The task is to find the pressure for which the minimum direct gap of Ca2ZrSnO6 (Fm-3m) equals 4.573 eV, allowing 0.030 eV. Runs are done with PBE in GPAW. The crystal structures used here come from relaxations done with PBEsol. The available settings are 0, 5, 10, 15 and 20 GPa. No runs are possible between or beyond them.

At 0 GPa the result is 3.861 eV.
A value below the target at the end of the range leaves only one direction open. The run with 5 GPa comes next and gives 4.075 eV.
A straight line through the last two runs reaches the target at about 16.6 GPa. Nearest available setting is 15 GPa, which gives 4.442 eV.
Drawing a straight line through the last two points puts the target near 18.6 GPa. The closest setting on offer is 20 GPa. Result: 4.558 eV.
That meets the target of 4.573 eV within tolerance. No further runs needed.